I looked for the biaxial strain in the (0001) plane that gives MoN (P6_3mc) a density of 8.79 g/cm³, allowing 0.02 g/cm³ either way. The calculations use PET-OMat-S in UPET. The available runs cover -2, -1, 0, +1 and +2 % and nothing in between.

The first run, at 0 %, gives 9.03 g/cm³.

At this point the value was too high, and it is known that stretching a crystal usually lowers its density. Following that, I tried +1 %, which gave 8.91 g/cm³.

Drawing a straight line through the last two results puts the target at about +2.0 %. At +2 %, the nearest setting I can use, the result is 8.79 g/cm³.

This result meets the target within the tolerance, and three runs were enough.